Here the task was to find, among 10 chlorine-doped crystals, a crystal with a substitution energy of 1.90 eV (tolerance 0.10 eV). We worked through them one by one with MACE-MPA-0+D3(BJ) calculations in MACE 0.3.16.

From earlier calculations we already had the change in volume per atom of each candidate, listed below.

```
candidate   crystal structure                      defect  change in volume (%)
WMoS4                   P-6m2  Cl-doped, cell of 24 atoms                 1.034
Sn4Se3S5                   Cm  Cl-doped, cell of 24 atoms                 1.139
ZrHfTi2O8                Cmm2  Cl-doped, cell of 24 atoms                 5.734
TiO2                   P3_121  Cl-doped, cell of 27 atoms                 9.316
SrBi2O6                 P-31m  Cl-doped, cell of 27 atoms                 4.516
MgZnCdO3                   Cm  Cl-doped, cell of 24 atoms                 5.896
Sb2TeSe                  P3m1  Cl-doped, cell of 36 atoms                −0.213
PtSn2S6                  C2/m  Cl-doped, cell of 27 atoms                 1.290
GaIn3Se2S2               P3m1  Cl-doped, cell of 32 atoms                −0.448
HfSi2SnO8                Cmm2  Cl-doped, cell of 24 atoms                 4.301
```

Among chlorine-doped crystals, earlier results showed a larger change in volume per atom mostly going with a higher substitution energy, and that guided which candidate we picked.

1. The search began with Cl-doped SrBi2O6, at 0.06 eV.
2. With the result below the target, we chose Cl-doped TiO2, which had a larger change in volume per atom at 9.316 %, and got 2.25 eV.
3. It was too high, so we went for a crystal with a smaller change in volume per atom. That was Cl-doped MgZnCdO3, at 5.896 %, and it came out at 1.90 eV.

This was the crystal we wanted, so we stopped there.